**A crystal with a set net spin moment per atom among films that contain nickel**

Target: a net spin moment per atom of 1.174 μB, within 0.030 μB. Candidates: 10 films that contain nickel. Method: BLYP in SIESTA 5.4.2, one candidate per run. The crystal structures were relaxed beforehand with PBE.

For each candidate, the density of states near the Fermi level from earlier calculations is as follows:

| candidate | crystal structure | film | DOS within 0.2 eV of the Fermi level (states/eV per atom) |
|---|---|---|---|
| NiPt(100) | – | 9 Å, Pt at the surface | 1.633 |
| Ni2PtRu(100) | – | 9 Å, Ru at the surface | 1.695 |
| FeCo2Ni2Ru(001) | – | 12 Å, Ru at the surface | 1.285 |
| FeCo2Ni2Mo(001) | – | 12 Å, Mo at the surface | 1.191 |
| FeCoNi(001) | – | 12 Å, Fe at the surface | 0.913 |
| Ni2Pd(100) | Immm | 5.3 Å | 1.990 |
| Ni2PdPt(100) | – | 9 Å, Pd at the surface | 1.531 |
| Ni2CuPt(100) | – | 9 Å, Cu at the surface | 1.308 |
| FeNi3(111) | Cu3Au type | 4.1 Å | 1.183 |
| FeCo2Ni2Pd(001) | – | 12 Å, Pd at the surface | 1.046 |

Earlier results for films that contain nickel show that a higher density of states near the Fermi level mostly goes with a smaller net spin moment per atom. This guides the choice.

For Ni2PdPt(100), the first candidate, the net spin moment per atom comes out as 0.543 μB.

A lower density of states near the Fermi level should raise the result, so FeCo2Ni2Pd(001) (1.046 states/eV per atom) follows and gives 1.306 μB.

Linear estimate: a density of states near the Fermi level of about 1.130 states/eV per atom. Nearest remaining candidate: FeNi3(111), at 1.183 states/eV per atom, giving 1.186 μB.

The search ends here. This crystal meets the target of 1.174 μB.